**Searching crystals that contain boron for a wanted value of formation energy**

Out of 12 crystals that contain boron, the aim was to find one with a formation energy of 0.46 eV/atom, allowing 0.07 eV/atom. Candidates were calculated one after another with rev-vdW-DF2 in Quantum ESPRESSO. Each candidate's mean nearest-neighbour distance had been calculated earlier. The values were as follows.

```
candidate         mean nearest-neighbour distance (Å)
AlInB2N4 (P3m1)                                 1.741
AlBN2 (R3m)                                     1.649
B3AsN2 (P-6m2)                                  1.678
Al2B4P3N3 (P3m1)                                1.824
AlB5As6 (Amm2)                                  1.994
InB3P2N2 (P-6m2)                                1.866
InB3As2N2 (Pmm2)                                1.671
InBN2 (P-62m)                                   1.638
BN (P-6m2)                                      1.450
AlB3PN3 (P-6m2)                                 1.788
B3PN2 (Cm)                                      1.549
AlB2N3 (C2/m)                                   1.495
```

For crystals that contain boron, earlier results indicated that a larger mean nearest-neighbour distance mostly went with a higher formation energy. We used this to choose among the candidates.

For the first candidate, AlB2N3, the calculation gave -1.01 eV/atom. The last value fell short of the target, so AlB3PN3, with its larger mean nearest-neighbour distance of 1.788 Å, was calculated next, giving 1.37 eV/atom. According to a straight line through the two latest points, the target corresponded to a mean nearest-neighbour distance near 1.676 Å. We chose B3AsN2, whose mean nearest-neighbour distance of 1.678 Å came closest, and obtained 0.45 eV/atom. With the value inside the tolerance around the target of 0.46 eV/atom, this crystal was the answer, found after three runs.